# The share of Se replaced by S at which Ga4Te3Se (P3m1) reaches a target mean nearest-neighbour distance

To find the share of Se replaced by S giving Ga4Te3Se (P3m1) a mean nearest-neighbour distance of 2.5126 Å (tolerance 0.0007 Å), a series of PET-MAD-S 1.6+D3(BJ) calculations was carried out in UPET. Calculations are available only at 0, 33.3, 66.7 and 100 %.

The initial calculation, at 0 %, returns 2.5221 Å.

With the first result too high at an end of the range, only one side of the settings was left to try. Setting 66.7 % came next and yielded 2.5130 Å. This meets the target within the tolerance, so the search is complete after two runs.